## Finding the strain along [010] under uniaxial stress at which V2Mn2O7 (C2/m) reaches a target mean nearest-neighbour distance

Target: a mean nearest-neighbour distance of 1.8111 Å for V2Mn2O7 (C2/m), with a tolerance of 0.0004 Å. We vary the strain along [010] under uniaxial stress and calculate each case with vdW-DF in SIESTA. The settings we can actually compute are -2.4, -1.2, 0, +1.2 and +2.4 %, and no others.

The first run, at 0 %, gives 1.8123 Å. So far the result is too high. The physics helps here: stretching a crystal usually moves its atoms apart. Following that, we run -1.2 % and obtain 1.8102 Å. The target 1.8111 Å falls between the results for -1.2 % and 0 %, which sit next to each other in the list of settings. Both miss the tolerance. The best we can do is -1.2 %, with 1.8102 Å. Interpolating linearly, the target would be hit at about -0.7 %.